## Controlling the mean nearest-neighbour distance of BAs (zinc blende) by biaxial strain in the (001) plane

The question is at which biaxial strain in the (001) plane the mean nearest-neighbour distance of BAs (zinc blende) reaches 2.0688 Å, within 0.0010 Å. Calculations with PET-OMat-S in UPET 0.3.1 answer it. Calculations are available only at -2.4, -1.6, -0.8 and 0 %, so the answer must be chosen from these settings.

In the first run, at -2.4 %, the value obtained is 2.0608 Å. The value so far is too low. Since stretching a crystal usually moves its atoms apart, the next run uses -0.8 %, which gives 2.0775 Å. A straight line through the two latest results gives about -1.63 % for the target. The nearest available setting, -1.6 %, yields 2.0692 Å. The target of 2.0688 Å is thereby reached within the tolerance, after three runs in total.